Target: a maximum atomic spin moment of 0.94 μB for Co2RhRu (Cmmm), within 0.01 μB. Calculations with PBEsol in SIESTA search over biaxial strain in the (001) plane. Available settings for runs: -0.8, 0, +0.8 and +1.6 %, and none in between.

The first run, at −0.8 %, gives 0.88 μB.

The first run sat at the edge of the settings and fell short. Only one side is left to try. +0.8 % comes next and yields 0.94 μB. That meets the target of 0.94 μB within tolerance. The search stops here, after two runs.